Using MACE-MPA-0 in MACE 0.3.16, we calculate the mean nearest-neighbour distance of candidates from a set of 8 crystals that contain lead, one at a time, until one lies within 0.04 Å of 3.27 Å.

For every candidate, the mean atomic mass is known beforehand and listed here.

\begin{tabular}{lr}
\hline
candidate & mean atomic mass (u) \\
\hline
Sr2TiPbO6 (Fm-3m) & 52.63 \\
ZrTiPb2O6 (I4mm) & 64.95 \\
NbPbNO2 (P4/mmm) & 69.22 \\
CsPbIBr2 (P4/mmm) & 125.36 \\
SrCu2Pb3O6 (C2) & 77.69 \\
MgSnPbTe3 (P3m1) & 122.17 \\
SnPbP2 (P2/m) & 96.96 \\
PbSe2 (Pbcn) & 121.71 \\
\hline
\end{tabular}

We can use a trend from earlier results here. For crystals that contain lead, those with a higher mean atomic mass mostly also have a larger mean nearest-neighbour distance.

The search begins with Sr2TiPbO6. Its mean nearest-neighbour distance is 2.17 Å. Too low. We pick PbSe2, whose mean atomic mass is higher at 121.71 u, and obtain 2.67 Å. The value is below the target, so we go to a higher mean atomic mass. CsPbIBr2, with 125.36 u, gives 3.29 Å. This crystal meets the target of 3.27 Å within the tolerance, so we stop after three runs.